**Finding a crystal with a given density among crystals that contain niobium**

To find which of 8 crystals that contain niobium reaches a density of 7.00 g/cm³ within 0.05 g/cm³, candidates are calculated in turn with LAK in VASP.

The following table lists the candidates together with their known mean atomic mass.

| candidate | mean atomic mass (u) |
|---|---|
| NbNiSi (half-Heusler) | 59.9 |
| TiNbC2 (R-3m) | 41.2 |
| Ti2NbNi2Si3 (Pm) | 48.8 |
| K2TaNbO6 (Amm2) | 44.8 |
| HfTiNb2N4 (P2/m) | 58.5 |
| NbAl5 (P6_322) | 38.0 |
| TiNbGe2 (Cmmm) | 71.5 |
| Zr2HfNbSi4 (Pmm2) | 70.8 |

Previous work on crystals that contain niobium indicates that a higher mean atomic mass usually accompanies a higher density. This relation helps decide which candidate to try next.

The first calculation, for Zr2HfNbSi4, yields a density of 6.54 g/cm³.

To raise the value toward the target, we move to a higher mean atomic mass with TiNbGe2, whose mean atomic mass is 71.5 u. Its result is 6.99 g/cm³.

This crystal meets the requirement, and the search is complete after two runs.